The task: find the biaxial strain in the (111) plane at which Cr4AlCuS8 (F-43m) has a volume per atom of 17.446 Å³, to within 0.020 Å³. Each run is a PBE calculation in VASP 6.6.1. Keep in mind that runs can be done at -1, -0.5, 0, +0.5 and +1 % and nowhere in between.

The first run, at 0 %, gives 17.654 Å³. So far the result is too high. We know that stretching a crystal usually gives it more volume, so we move to -0.5 % and get 17.543 Å³. From the last two runs, a linear estimate puts the target at about -0.94 %. At -1 %, the nearest available setting, the result is 17.434 Å³. The result is within the tolerance, so no more runs are needed. The search took three runs.

All runs described so far are collected in the following table in the order of calculation.

| strain (%) | volume per atom (Å³) |
|---|---|
| 0 | 17.654 |
| -0.5 | 17.543 |
| -1 | 17.434 |